This search looks for the pressure at which the mean nearest-neighbour distance of HfTiSiGe (Pmm2) equals 2.6264 Å, with a tolerance of 0.0010 Å. The calculations are done with PBE in CP2K 2026.2. No setting other than 0, 2, 4, 6 and 8 GPa is available for a run.

Starting at 8 GPa, the calculation returns 2.6136 Å.

The current result is too low, and pressure usually brings the atoms closer together. This points to 4 GPa as the next setting. The run there gives 2.6260 Å. This meets the tolerance. The search is complete.